To find the share of Ag replaced by Hg that gives RbIn6Ag4 (P-6m2) a lattice parameter a of 8.2600 Å within 0.0005 Å, I ran a series of PET-OMat-S calculations with UPET. Only a fixed set of settings could be run, namely 0, 8.33, 12.5 and 25 %.

A first run at 0 % resulted in 8.2684 Å. Since the first result, taken at the outermost setting, was too high, only one direction was left to explore. The next run used 8.33 % and returned 8.2599 Å. Since this value lies within the tolerance, no further runs were needed, and the search took two runs in total.